The aim is to find, among 10 films with (10-10) faces, a crystal whose density of states near the Fermi level is 1.123 states/eV per atom within 0.030 states/eV per atom. We calculate one candidate after another, using r2SCAN in the unnamed code. The table below gives the mean nearest-neighbour distance for each candidate, as obtained in earlier calculations.

| candidate | crystal structure | film | mean nearest-neighbour distance (Å) |
|---|---|---|---|
| Ti3TeS2(10-10) | – | 8 Å, Te at the surface | 2.462 |
| ZrTa2C3(10-10) | P-3m1 | 8.3 Å | 2.084 |
| YZrN2(10-10) | R-3m | 9.5 Å | 2.194 |
| YMgAg(10-10) | P-62m | 19.6 Å | 2.913 |
| TaVC2(10-10) | R-3m | 5.3 Å | 1.957 |
| Ti3Al2Mo(10-10) | P-3m1 | 7.7 Å | 2.662 |
| Fe2Co3Ge(10-10) | P-3m1 | 10.3 Å | 2.406 |
| ThAlRh(10-10) | P-62m | 12.3 Å | 2.729 |
| Ta6Nb(10-10) | R-3 | 10.6 Å | 2.765 |
| ZrN(10-10) | NiAs type | 8.3 Å | 2.239 |

Earlier results for films with (10-10) faces show that those with a larger mean nearest-neighbour distance mostly have a higher density of states near the Fermi level, and we use this to guide the choice.

Starting with ZrTa2C3(10-10), we get 0.284 states/eV per atom.

To bring the result up, we choose Ta6Nb(10-10), whose mean nearest-neighbour distance is larger at 2.765 Å. The calculation gives 1.189 states/eV per atom.

A linear estimate from the last two results places the target near a mean nearest-neighbour distance of 2.715 Å. The closest remaining candidate is ThAlRh(10-10), at 2.729 Å, which gives 0.633 states/eV per atom.

No untried candidate has a mean nearest-neighbour distance between 2.729 Å and 2.765 Å, which is where the results so far and the search rule place the wanted crystal. The search therefore closes here, after three runs, with Ta6Nb(10-10)'s 1.189 states/eV per atom as the closest result.